The aim is to find the strain along [010] under uniaxial stress at which ZrSn3S8 (C2/m) has a minimum direct gap of 0.624 eV, within 0.008 eV. The runs were made with PBE+D3(BJ) in GPAW 26.7.0. Calculations can be run only at the settings -0.5, 0, +0.5 and +1 %, so the answer has to be taken from among these values.

Starting at -0.5 %, the calculation gives 0.735 eV.

The search began at the edge of the available settings, where the result came out too high. This leaves one direction open, and the run with 0 % gives 0.683 eV.

A straight line through the last two runs reaches the target at about +0.57 %. The nearest available setting is +0.5 %, which gives 0.629 eV.

The target, 0.624 eV, is reached within the tolerance, so the search ends.